### Search for the pressure that gives BaTiO3 (Amm2) a target density

At which pressure does BaTiO3 (Amm2) have a density of 5.87 g/cm³? A deviation of up to 0.02 g/cm³ is accepted. The search uses MACE-MPA-0 calculations run in MACE. Runs are possible only at the following settings: 0, 2.5, 5 and 10 GPa.

The first setting is 0 GPa. It yields 5.74 g/cm³. The last result was too low. It follows from physics that pressure raises the density. The search accordingly proceeds to 2.5 GPa. The run gives 5.88 g/cm³.

The target of 5.87 g/cm³ is met within the tolerance. The search stops here. The exact target of 5.87 g/cm³ corresponds to about 2.32 GPa. This follows from interpolation between runs.